Our aim is a mean nearest-neighbour distance of 2.770 Å for Mg2Cd3Te4Se (Cm), within 0.001 Å, by choosing the strain along [010] under uniaxial stress. We find the right setting through PBE calculations done with VASP 6.6.1. Only the following settings can be computed: -1.5, 0, +1.5 and +3 %.

Our starting point is 0 %. There the result is 2.762 Å.

We know that stretching a crystal usually moves its atoms apart. With the current value too low, this points to +3 % as the next setting, and the run there gives 2.770 Å.

Since this falls within the tolerance, the search ends after two runs.